The task is to identify, from 10 crystals that contain magnesium, a crystal whose Debye temperature equals 176.9 K within 9.0 K. I proceed candidate by candidate, calculating the Debye temperature with PBE in VASP 6.6.1. The table below gives the volume per atom for each candidate, as obtained in earlier calculations.

```
candidate          volume per atom (Å³)
MgPb2SeS2 (Immm)                  24.96
Mg4Se3S (Pm-3m)                   20.10
MgHgSe2 (P3m1)                    28.84
MgHgS2 (P3m1)                     24.97
MgZn3Se4 (P-43m)                  24.41
MgHgTe2 (P3m1)                    35.68
MgZnO2 (P4/mmm)                    9.91
Mg3CdTe3S (Pmm2)                  31.56
MgCd2Te2Se (P3m1)                 33.30
MgTe2 (Pa-3)                      29.89
```

My choice is guided by earlier results for crystals that contain magnesium, in which those with a larger volume per atom mostly show a lower Debye temperature.

1. I began with MgHgTe2, for which the Debye temperature comes out as 149.8 K.
2. This is too low, so I turned to a crystal with a smaller volume per atom: MgCd2Te2Se, whose volume per atom is 33.30 Å³. It gives 176.0 K.

This crystal is the one sought, and two runs were enough to find it.